The task is to find the strain along [0001] under uniaxial stress at which MgCd5Te3Se3 (P3m1) has a mean nearest-neighbour distance of 2.6919 Å, to within 0.0004 Å. Calculations with PET-OMAD-S, run in UPET, are used for this. The setting can take only the values -1, -0.5, 0, +0.5 and +1 %, and each run uses one of these.

Starting at +1 %, the calculation gives 2.6982 Å. The current value is too high, and stretching a crystal usually moves its atoms apart. Accordingly, 0 % is chosen next. It gives 2.6932 Å. The direction was right, but the value is still short of the target. A run further along, at -0.5 %, gives 2.6910 Å. Neither -0.5 % nor 0 % gives a result within the tolerance, although these neighbouring settings bracket the target of 2.6919 Å. Of the two, -0.5 % is closer, with 2.6910 Å. Interpolating linearly between them gives about -0.30 % for the target.